The question to be answered is at which strain along [001] under uniaxial stress the volume per atom of BaAl4 (I4/mmm) reaches 23.76 Å³, within 0.01 Å³. It is answered by calculations with PET-OMat-S in UPET. Calculations can be carried out at the following settings only: -1.5, -0.75, 0, +0.75 and +1.5 %.

The search is begun at +0.75 %, where 23.81 Å³ is found. The next setting is fixed by the observation that stretching a crystal usually gives it more volume. As the present value is too high, the run is made at 0 %. It gives 23.76 Å³. This value is accepted, as it lies within the tolerance of the target.